With r2SCAN+D3(BJ) in GPAW, 12 crystals that contain indium are calculated one at a time until a band gap within 0.060 eV of 1.282 eV is found. The crystal structures had been relaxed beforehand with PBE+D3(BJ).

Known mean atomic mass of the candidates:

```
candidate,structure,mean atomic mass (u)
Ga7InSe8,P3m1,77.2
InTe,R3m,121.2
In2S3,R-3m,65.2
NaInI4,P3m1,107.6
Ga3In9TeSe9S2,P31m,89.4
In2IBrO2,P4mm,78.1
In2Se3,R-3m,93.3
InH3O3,P2_1/c,23.7
In2Te3,R-3m,122.5
GaInSe2,C2/m,85.6
InAuCl4,R-3m,75.6
GaInS2,Pm,62.2
```

Earlier results for crystals that contain indium show that those with a higher mean atomic mass mostly have a smaller band gap. This guides the choice of candidates. Candidate 1: NaInI4. Result: 0.000 eV. Since the value lies below the target, InAuCl4 is chosen for its lower mean atomic mass of 75.6 u. Its result is 1.282 eV. That identifies the crystal in question, and the search stops here.